### Control of the volume per atom of La2NiO4 (I4/mmm) through the strain along [001] under uniaxial stress

We sought the strain along [001] under uniaxial stress at which the volume per atom of La2NiO4 (I4/mmm) reaches 13.87 Å³, within 0.01 Å³. The volume per atom was calculated with SevenNet-l3i5 in SevenNet 0.13.0. Only 0, +1.5, +3 and +4.5 % are available as settings for the runs.

The first run, at 0 %, gives 13.73 Å³.

The current result is too low. Because stretching a crystal usually gives it more volume, the search moved to +3 %, which gave 13.87 Å³. This is within the tolerance, and the search ends.